## Finding a crystal with a wanted minimum direct gap among crystals that contain cadmium

Among 16 crystals that contain cadmium, I looked for one with a minimum direct gap of 1.559 eV, within 0.100 eV, calculating the minimum direct gap with PBE in GPAW 26.7.0 for one candidate at a time. The structures were not relaxed in these calculations but had been relaxed with PBEsol before.

Below is the mean atomic mass of every candidate, which did not need to be calculated:

\begin{tabular}{lrr}
\hline
candidate & structure & mean atomic mass (u) \\
\hline
MgBeCdS3 & P3m1 & 40 \\
ZnIn4CdO8 & F-43m & 55 \\
Cd3TeSeS & Imm2 & 96 \\
Be3CdO4 & Pm & 25 \\
MgZnCdO3 & Cm & 42 \\
CsCdF3 & cubic perovskite & 60 \\
Mg3CdO4 & Pm-3m & 31 \\
Mg2CdO3 & C2/m & 35 \\
Cd4HgTe5 & Imm2 & 129 \\
Zn3CdO4 & Pm & 47 \\
SrCd2As2 & P-3m1 & 92 \\
Mg3Zn2CdSe6 & P31m & 66 \\
InCd2AgS4 & Pmn2\_1 & 72 \\
Cd2TeSe & P-4m2 & 108 \\
MgZnCd3Te5 & Cm & 106 \\
CdSe2 & Pa-3 & 90 \\
\hline
\end{tabular}

To choose the next candidate, I relied on earlier results for crystals that contain cadmium: those with a higher mean atomic mass mostly show a smaller minimum direct gap.

I began with Be3CdO4, whose minimum direct gap came out as 1.802 eV. To bring the value down, the next crystal needed a higher mean atomic mass. I took Mg3CdO4, with 31 u, and the result was 3.161 eV. Contrary to the rule of thumb, Mg3CdO4 moved the result away from the target. The mean atomic mass clearly does not decide the matter alone, and the search went on. As the value was too high, I moved to InCd2AgS4, whose mean atomic mass of 72 u is higher. It gave 0.797 eV. On a straight line through the two latest results, the target corresponds to a mean atomic mass of about 59 u. Among the remaining crystals, CsCdF3 is closest at 60 u. It gave 4.580 eV. From a linear estimate through the last two results, a mean atomic mass of about 70 u would be needed. The nearest candidate left was Mg3Zn2CdSe6, at 66 u, giving 1.590 eV. The target is met by Mg3Zn2CdSe6, at 1.590 eV, after five runs in all.